# Target density in crystals of space group Cmmm

Among 15 crystals of space group Cmmm, the target is a density of 8.6 g/cm³ to within 0.3 g/cm³. Calculations use PBE in VASP 6.6.1 and treat one candidate at a time. The following table gives the known mean atomic mass of every candidate.

| candidate | mean atomic mass (u) |
|---|---|
| K2H | 26.40 |
| NdMo | 120.09 |
| Al5Ni | 32.27 |
| ZrSn3O8 | 47.95 |
| WC4 | 46.38 |
| Ta4Ga | 158.70 |
| GeSn2O3 | 59.67 |
| AlRh2 | 77.60 |
| GaS5 | 38.34 |
| PdIrSi4 | 68.50 |
| RuSi6 | 38.51 |
| TaC3 | 54.25 |
| In4PtSe | 122.22 |
| LaHfO | 111.13 |
| Ga3B2As | 50.95 |

Within crystals of space group Cmmm, earlier results link a higher mean atomic mass to a higher density in most cases. Candidates are chosen with this in mind.

1. The first candidate is Al5Ni, with a density of 3.6 g/cm³.
2. That is too low, so a crystal with a higher mean atomic mass comes next: LaHfO, with a mean atomic mass of 111.13 u. It gives 9.4 g/cm³.
3. To bring the value down, AlRh2 is chosen for its lower mean atomic mass of 77.60 u. It yields 8.8 g/cm³.

This crystal fits the requirement within the tolerance, which completes the search after three runs.